Among 10 crystals of space group I4/mmm, which one has an elastic constant C33 of 202.51 GPa, within 10.00 GPa? I find out with MACE-MPA-0 calculations in MACE 0.3.16, one crystal at a time.

The table below lists the volume per atom of each candidate, taken from earlier calculations.

```
candidate   volume per atom (Å³)
Fe5Ni4                      11.6
PtBi2                       25.8
ZrTa7C8                     11.4
Co2Pt3Si10                  15.0
HfTi2N3                     10.4
HfCr2N3                     10.1
La2CoO4                     13.8
Sn5Te4Se                    31.7
NiRh2                       13.3
TaNi2Si2                    12.7
```

To pick candidates, I rely on what earlier results show for crystals of space group I4/mmm: those with a larger volume per atom mostly have a lower elastic constant C33.

I begin the search with ZrTa7C8 and obtain 727.58 GPa.

I need a lower value, so I go to a crystal with a larger volume per atom. For Sn5Te4Se, with 31.7 Å³, I get 96.83 GPa.

By a straight line through the two latest results, the target should lie at a volume per atom near 28.3 Å³. The remaining crystal closest to this is PtBi2 (25.8 Å³). Its result is 42.66 GPa.

Against the rule of thumb, PtBi2 takes me further from the target. The volume per atom alone does not decide the result, and I go on. Since the value is too low, I move to Co2Pt3Si10, whose volume per atom is smaller at 15.0 Å³. The result is 196.51 GPa.

So this crystal is the one I wanted, and I stop here.